### Selecting from point defects in crystals that contain magnesium by defect formation energy

The question is which of 8 point defects in crystals that contain magnesium reaches a defect formation energy of -3.5 eV, with a tolerance of 0.2 eV. PBEsol calculations in GPAW 26.7.0 test one candidate at a time.

The following values of outward shift of the neighbours for the candidates come from earlier calculations.

```
candidate  crystal structure                               defect  mean outward shift of neighbours (Å)
MgSiN2                 I-42d         Si vacancy, cell of 31 atoms                                   0.3
Li11Mg                 P-6m2         Mg vacancy, cell of 47 atoms                                   0.0
MgHfB4                  Pmmm  Mg-on-Hf antisite, cell of 24 atoms                                   0.0
MgCdF4                P4/mmm  Mg-on-Cd antisite, cell of 24 atoms                                  -0.1
Mg3TeC                 Pm-3m          C vacancy, cell of 39 atoms                                   0.1
MgCuP                   Pnma   Cu-on-P antisite, cell of 24 atoms                                   0.0
Li3Mg3Hg2              P-6m2         Li vacancy, cell of 23 atoms                                   0.0
MgScB4                  Pmmm  Sc-on-Mg antisite, cell of 24 atoms                                   0.0
```

The choice rests on earlier results for point defects in crystals that contain magnesium, in which a larger outward shift of the neighbours mostly comes with a higher defect formation energy. The C vacancy in Mg3TeC comes first. Its defect formation energy is 1.3 eV. The result is too high. Next is the Mg vacancy in Li11Mg, whose outward shift of the neighbours is smaller at 0.0 Å, and it gives 0.7 eV. That lies above the target. Choosing a smaller outward shift of the neighbours leads to the Mg-on-Cd antisite in MgCdF4, at -0.1 Å, which gives -3.6 eV. Its result matches the target of -3.5 eV within the tolerance, and the search stops after three runs.